Matching a target mean nearest-neighbour distance within a set of crystals that contain tungsten

Our target is a mean nearest-neighbour distance of 2.5352 Å, within 0.0200 Å, among 12 crystals that contain tungsten. Candidates are calculated one at a time with r2SCAN in VASP. The mean atomic mass of each candidate is already available, as the following table shows.

```
candidate         mean atomic mass (u)
VWSi4 (C2/m)                        58
NbW7 (P-4m2)                       172
Ta3NbW4 (Pmmm)                     171
CdWPb2O6 (Imm2)                     81
RuWC (R3m)                          99
ZrWN (P4/nmm)                       96
Fe2NiW2 (Cmmm)                     108
Ta3VW2N6 (Pmm2)                     87
TiWN2 (R-3m)                        65
NbCrW2N4 (P3m1)                     71
Ru3WO8 (Pmmm)                       51
Ba2CaWO6 (Fm-3m)                    59
```

Earlier work on crystals that contain tungsten shows that their mean atomic mass and mean nearest-neighbour distance mostly rise together: a higher mean atomic mass tends to mean a larger mean nearest-neighbour distance. This informs our choice.

1. For Ta3VW2N6, the first candidate, we obtain 2.1777 Å.
2. Being below the target, this calls for a candidate with a higher mean atomic mass. Ta3NbW4, at 171 u, gives 2.7772 Å.
3. Since the value is too high, the next candidate should have a lower mean atomic mass. We chose Fe2NiW2, with 108 u, and found 2.5363 Å.

This meets the target of 2.5352 Å within the tolerance, so the search ends with this crystal.